We look for the strain along [0001] under uniaxial stress at which ZnHgS2 (P3m1) has a minimum direct gap of 0.296 eV, within 0.007 eV, and run PBEsol calculations in FLEUR to find it. The crystal structures come from an earlier relaxation with PBE. The data set contains runs at -1.6, -0.8, 0, +0.8 and +1.6 % only.

The search begins at 0 %, which gives 0.265 eV.

Since the value is too low and one run gives no direction, the next run goes to -1.6 %. It returns 0.324 eV.

The last two runs, joined by a straight line, point to about -0.84 %. The closest available setting, -0.8 %, gives 0.296 eV.

The result is close enough to the target, and no further run is needed.